### Adjusting share of Y replaced by Lu to reach a target lattice parameter a for Y2O3 (P-3m1)

The task is to find the share of Y replaced by Lu at which Y2O3 (P-3m1) has a lattice parameter a of 3.624 Å, to within 0.007 Å. I use MACE-MPA-0 in MACE for the runs. In this workflow I am limited to the settings 0, 25, 50, 75 and 100 %.

I start at 25 %, which gives 3.655 Å. This is too high. To learn which way to move, I run a second point at 0 %, which gives 3.688 Å. From the last two runs, a linear estimate gives roughly 48 %. I use 50 %, as close as the settings allow, and get 3.626 Å. The search is complete after three runs, as the result falls within the tolerance.